I ask at which pressure the volume per atom of TiPbSO2 (P4mm) reaches 14.2 Å³, within 0.2 Å³, and answer it with PBE calculations in CP2K. I can only run calculations at the following settings: 0, 5, 10 and 20 GPa.

The run at 0 GPa comes first and gives 17.3 Å³. With the value too high at this point, I use the fact that pressure lowers the volume per atom. Accordingly I run 10 GPa next, which gives 15.4 Å³. The linear estimate through the last two points is 16.3 GPa. Taking the nearest available setting, 20 GPa, I obtain 14.1 Å³. The result falls inside the tolerance, and I stop the search at this point.

The following table collects the runs I have described, kept in the order I ran them.

```
pressure (GPa)	volume per atom (Å³)
0	17.3
10	15.4
20	14.1
```